Picking a crystal with a set electron affinity from films that contain nitrogen

Here the task is to pick, out of 10 films that contain nitrogen, one whose electron affinity is 4.59 eV, within 0.07 eV. Each candidate is run separately with LDA in the unnamed plane-wave code.

Earlier calculations give the band gap of every candidate, listed below.

```
candidate         crystal structure    film  band gap (eV)
Al2GaInN4(100)                  I-4   9.0 Å           0.42
YSc2In2N5(010)                 Imm2   9.2 Å           0.94
BN(11-20)                  wurtzite   7.7 Å           3.84
SiGeN2O(100)                   P2_1   4.8 Å           2.83
Zr2SN2(11-20)              P6_3/mmc   3.6 Å           0.92
Ga5AsP2N2(11-20)                R3m   3.6 Å           2.12
AlN(110)                zinc blende  13.8 Å           2.71
In4As3N(11-20)                  R3m   4.1 Å           1.48
Y2ScInN4(11-20)                R-3m   6.7 Å           1.04
MgSnN2(11-20)                   R3m   6.7 Å           0.39
```

Among films that contain nitrogen, a larger band gap mostly goes with a smaller electron affinity, at least in earlier results. That is a useful guide here.

1. First up is Ga5AsP2N2(11-20), which gives 3.72 eV.
2. That is too low, so a crystal with a smaller band gap comes next: YSc2In2N5(010), whose band gap is 0.94 eV. It gives 3.29 eV.
3. That moved away from the target for YSc2In2N5(010), so the rule based on band gap clearly has limits. To bring the value up, MgSnN2(11-20) is next, as its band gap is smaller (0.39 eV). The result is 4.91 eV.
4. Based on a straight line through the previous two results, a band gap of about 0.50 eV should do it. That makes Al2GaInN4(100) (0.42 eV) the best choice left, and it gives 4.58 eV.

This crystal matches 4.59 eV within tolerance, which ends the search.